To locate the strain along [0001] under uniaxial stress giving a mean nearest-neighbour distance of 2.092 Å (within 0.001 Å) for B3SbAs2 (P3m1), a series of MACE-MPA-0 calculations was run in MACE. The grid of settings comprised -2.4, -1.6, -0.8 and 0 % only.

Starting at 0 %, we obtained 2.097 Å. The value obtained so far was too high. Since stretching a crystal usually moves its atoms apart, the next run used -1.6 %, which gave 2.087 Å.

A straight line through the last two runs reached the target at about -0.80 %. The nearest available setting was -0.8 %, which gave 2.092 Å. This agreed with the target of 2.092 Å within the tolerance, and no more runs were needed after three runs.

For reference, the runs were collected in the table below, arranged in the sequence in which they were made.

```
strain (%)  mean nearest-neighbour distance (Å)
0                                         2.097
-1.6                                      2.087
-0.8                                      2.092
```